# Zr3Hf4C3N4 (I4mm): solving for the strain along [100] under uniaxial stress at a wanted volume per atom

The aim is the strain along [100] under uniaxial stress at which Zr3Hf4C3N4 (I4mm) has a volume per atom of 12.28 Å³ (tolerance 0.01 Å³). Runs were done with PET-MAD-S 1.6 in UPET. There are no runs outside -2, -1, 0, +1 and +2 %, so intermediate settings cannot be checked.

Starting at -2 % gives 12.09 Å³. The last value is too low, and stretching a crystal usually gives it more volume. The next setting is therefore -1 %, with a result of 12.16 Å³. A straight line through the last two runs hits the target at about +0.7 %. The nearest available setting is +1 %, which gives 12.28 Å³. So +1 % is the answer, giving 12.28 Å³ against a target of 12.28 Å³, after three runs.